### Determination of the strain along [100] under uniaxial stress yielding a specified volume per atom for TiVO4 (I4_1md)

For TiVO4 (I4_1md), the strain along [100] under uniaxial stress that brings the volume per atom to 10.64 Å³ within 0.02 Å³ was sought through calculations with MACE-MPA-0 in MACE. Runs are restricted to the settings -1, 0, +1 and +2 %.

Initially, a value of 10.70 Å³ was obtained at +2 %. The result up to this point was too high. This, together with the fact that stretching a crystal usually gives it more volume, led to 0 % being calculated next, and 10.53 Å³ was obtained.

By a linear estimate, the target is reached at about +1.3 %. The run at the nearest setting, +1 %, yielded 10.61 Å³. Between +1 % and +2 %, two neighbouring settings, the target of 10.64 Å³ is passed, but neither result lies within the tolerance. The nearer one belongs to +1 % and amounts to 10.61 Å³. On a straight line between the two, the target would be reached at about +1.3 %.